Finding a crystal with a wanted formation energy among crystals of space group Cm

Among 9 crystals of space group Cm, I looked for one with a formation energy of -0.824 eV/atom, within 0.050 eV/atom, calculating the formation energy with PBEsol in VASP for one candidate at a time.

Earlier calculations provide the volume per atom for all of the candidates, which I list here.

```
candidate      volume per atom (Å³)
Zn3Ga3SbAs2S3                 22.00
Ga5InAs6                      23.58
CaMg2CdSe4                    28.64
Rb2BrClO6                     17.49
Ir2WMoO10                     12.99
LaScTaNbO8                    13.26
AlGa2AsP2                     21.03
Zn4TeSeS2                     22.08
Si3Ge5SnPb                    24.25
```

Among crystals of space group Cm, a larger volume per atom has mostly gone together with a higher formation energy in earlier results, and this guided the search.

1. The first calculation, for Zn3Ga3SbAs2S3, gave -0.464 eV/atom.
2. To bring the value down, the next crystal needed a smaller volume per atom. I took AlGa2AsP2, with 21.03 Å³, and the result was -0.420 eV/atom.
3. Against the rule of thumb, AlGa2AsP2 took the value away from the target, which shows that the volume per atom is not all that counts. The search continued from there. To bring the value down, the next crystal needed a smaller volume per atom. I took Rb2BrClO6, with 17.49 Å³, and the result was -0.812 eV/atom.

That result identifies the crystal I was looking for, and no further candidates were examined.